We seek the pressure at which the mean nearest-neighbour distance of HfB2 (P6/mmm) reaches 2.0112 Å within 0.0020 Å, using calculations with MS2 in GPAW. Runs exist for 0, 4, 8, 12 and 16 GPa and for no other setting.

At 0 GPa, the first run yields 2.0331 Å. 8 GPa is chosen next because the value is too high and pressure usually brings the atoms closer together. It gives 2.0147 Å. The result moved toward the target without reaching it, so we continue to 12 GPa, which gives 2.0063 Å. The search ends without a match: 8 GPa and 12 GPa are adjacent settings whose results bracket 2.0112 Å, but both lie outside the tolerance. 8 GPa comes closest, at 2.0147 Å, and a straight line between the two results meets the target near 9.7 GPa.